At which pressure does the band gap of HfSnO4 (Cmmm) reach 4.915 eV, within 0.010 eV? We answered this with calculations using PBE0@PBE in GPAW. All structures were relaxed with PBEsol before these calculations. The available runs are restricted to 0, 2.5, 5 and 7.5 GPa, and intermediate settings were not computed.

We started at 5 GPa, which gives 5.118 eV.
As the result is too high and the direction is not yet known, a second run at 0 GPa followed, giving 4.918 eV.
With this the target of 4.915 eV is met within the tolerance, and the search is complete.